Which pressure gives ScAgF4 (P4/mmm) a minimum direct gap of 2.25 eV? The tolerance is 0.02 eV. Runs with PBE in FLEUR settle this. The structures used here come from an earlier relaxation with PBEsol. Runs are available only at the following settings: 0, 4, 8 and 16 GPa.

At 0 GPa the result is 2.48 eV. The opening run used the extreme setting at one end. Its value lay above the target. The remaining candidates all lie on one side of it. Of these, 4 GPa comes next. It yields 2.37 eV.

Drawing a straight line through the last two results gives about 8.4 GPa. The closest setting available is 8 GPa. It yields 2.26 eV. This lies within the tolerance, and the search ends.

The runs are summarized below. The rows follow the sequence of calculations.

```
pressure (GPa)  minimum direct gap (eV)
0                                  2.48
4                                  2.37
8                                  2.26
```